Which of these 12 films with (110) faces has an ionisation energy of 6.263 eV, give or take 0.100 eV? One candidate at a time, PBEsol calculations in Quantum ESPRESSO 7.5 answer that.

From earlier calculations, the band gap of each candidate is already known:

```
candidate     crystal structure                   film  band gap (eV)
In2AsN(110)                   –  9 Å, N at the surface          0.153
Ga2InN3(110)             Cmc2_1                  9.9 Å          1.071
AgGaS2(110)               I-42d                  4.0 Å          2.496
TaNO(110)                P2_1/c                  7.0 Å          1.746
LaTaN2O(110)               Fmmm                 11.2 Å          1.186
K2SiF6(110)               Fm-3m                 11.5 Å          6.958
NbBO4(110)             I4_1/amd                  6.6 Å          2.774
SiSn(110)           zinc blende       12.7 Å, H-capped          0.894
HfTiO4(110)            I4_1/amd                  4.8 Å          3.214
InAs(110)           zinc blende                 10.8 Å          0.620
BPC2(110)                P222_1                  5.7 Å          0.202
AlGaO3(110)                C2/m                  5.8 Å          3.049
```

Among films with (110) faces, a larger band gap mostly goes with a higher ionisation energy, at least in earlier results. That is a useful guide here.

A first run on AlGaO3(110) yields 7.117 eV. To bring the value down, AgGaS2(110) is next, as its band gap is smaller (2.496 eV). The result is 6.295 eV. Close enough: this is the crystal that was wanted.